Goal: an elastic constant C33 of 53 GPa, within 10 GPa, among 12 crystals of space group P4/nmm. Method PET-OMat-S, program UPET 0.3.1, one crystal per run.

Earlier calculations give the following mean nearest-neighbour distance for the candidates.

| candidate | mean nearest-neighbour distance (Å) |
|---|---|
| MgCr4Ga | 2.487 |
| KNaTe | 3.288 |
| CrWN | 2.068 |
| CoAg | 2.565 |
| YMnC | 2.257 |
| ScInN2 | 2.252 |
| BaClF | 2.877 |
| EuPd2Ge2 | 2.681 |
| WSiGe | 2.616 |
| ThSb2 | 3.190 |
| CeMgBiSb | 3.137 |
| SrClF | 2.721 |

For crystals of space group P4/nmm, earlier results give a trend: where the mean nearest-neighbour distance is larger, the elastic constant C33 is mostly lower. The choice of candidates follows this. Start with SrClF: 65 GPa. Too high, so the search moves to a larger mean nearest-neighbour distance. BaClF, with 2.877 Å, gives 58 GPa. Accepted as the crystal looked for. Total: two runs.